This section finds the strain along [001] under uniaxial stress giving K2TaNbO6 (P4/mmm) a minimum direct gap of 1.972 eV, within 0.006 eV, using PBE calculations in the unnamed code. Runs exist for -2.4, -1.2, 0, +1.2 and +2.4 % only. Other settings are not covered.

Starting value: 1.901 eV at +2.4 %. Result of the first run, at an extreme setting: too low. Settings on one side are therefore excluded, and 0 % is run next. It gives 1.959 eV. The value moved toward the target but did not reach it, so −2.4 % is tried next. It gives 2.023 eV. Target bracketed by −2.4 % and 0 %. Next run at −1.2 %: 1.990 eV. The search ends without a match. The target 1.972 eV lies between the results for the adjacent settings −1.2 % and 0 %, and both are outside the tolerance. 0 % comes closest (1.959 eV). A straight line between the two results gives about −0.5 %.